## Finding the biaxial strain in the (0001) plane that gives TiSn3TeS7 (R3m) a wanted mean nearest-neighbour distance

Our aim is to tune the biaxial strain in the (0001) plane until the mean nearest-neighbour distance of TiSn3TeS7 (R3m) equals 2.5511 Å within 0.0004 Å, with every step computed using PBE in VASP. The calculations, however, can only be carried out at -1.5, -0.75, 0, +0.75 and +1.5 %, and at no other settings.

The first run, at +1.5 %, gives 2.5560 Å. The result up to this point is too high. It is known that stretching a crystal usually moves its atoms apart, so the setting has to be shifted accordingly, and with +0.75 % the calculation gives 2.5546 Å. The previous step moved toward the target without reaching it. We therefore continue to 0 %, where the result is 2.5531 Å. A straight line through the last two runs reaches the target at about -1.00 %. The nearest available setting is -0.75 %, and there the result is 2.5512 Å. That is within the tolerance around the target of 2.5511 Å, which brings the search to an end.